### Which share of Al replaced by Ga gives Al3InSb4 (P-43m) the required volume per atom

The task is to find the share of Al replaced by Ga at which the volume per atom of Al3InSb4 (P-43m) reaches 30.703 Å³, within 0.020 Å³. r2SCAN calculations in VASP 6.6.1 provide the answer. The available runs cover 0, 33.3, 66.7 and 100 % and no settings in between.

The first run, at 0 %, gives 30.842 Å³. The search opens at the extreme end of the range, and the result there is too high. That leaves settings on one side only. We run 66.7 % next and obtain 30.548 Å³. A straight line through the last two runs reaches the target at about 32 %. The nearest available setting is 33.3 %, which gives 30.701 Å³. The result lies within the tolerance, which ends the search after three runs.

The table below lists every run described above, in the order we made them.

```
share replaced (%)  volume per atom (Å³)
0                                 30.842
66.7                              30.548
33.3                              30.701
```